Identification of a crystal with a target elastic constant C12 among crystals of the Cu3Au type

Among 11 crystals of the Cu3Au type, the one with an elastic constant C12 of 47.5 GPa, within 4.0 GPa, was sought. The elastic constant C12 was calculated for one candidate at a time at the PET-OMat-S level with UPET.

Values of the mean nearest-neighbour distance are available from earlier calculations for all candidates and are collected in the following table.

| candidate | mean nearest-neighbour distance (Å) |
|---|---|
| LaGa3 | 3.17 |
| Cd3Ni | 2.95 |
| FeCo3 | 2.50 |
| Co3Pd | 2.58 |
| Co3Ni | 2.48 |
| Co3Pt | 2.58 |
| Ni3Ge | 2.52 |
| Th3Na | 3.57 |
| PrTl3 | 3.44 |
| Mn3Ni | 2.52 |
| HfAg3 | 3.00 |

The choice of the next candidate was based on earlier results for crystals of the Cu3Au type, according to which a larger mean nearest-neighbour distance is mostly accompanied by a lower elastic constant C12. The calculation for Th3Na, chosen as the first candidate, yielded 35.0 GPa. The value being below the target, the next candidate was PrTl3, which has a smaller mean nearest-neighbour distance (3.44 Å). It gave 38.4 GPa. According to a linear estimate, the target corresponded to a mean nearest-neighbour distance of about 3.09 Å. The next candidate was LaGa3 (3.17 Å), which gave 44.9 GPa. Agreement within the tolerance was thereby obtained, and the search among the crystals was ended after three runs.